Aim: find the pressure at which the volume per atom of Ge2Sn2TeSe3 (P4/mmm) reaches 25.52 Å³, within 0.04 Å³. Calculations with r2SCAN in GPAW 26.7.0 answer this. Only the settings 0, 0.5, 1 and 2 GPa can be computed.

Run 1 is at 0 GPa. It gives 25.96 Å³. The value is too high. We know that pressure lowers the volume per atom. So we move to 1 GPa. The result is 25.51 Å³. This is within the tolerance. The search ends. An interpolation between runs gives about 0.978 GPa for exactly 25.52 Å³.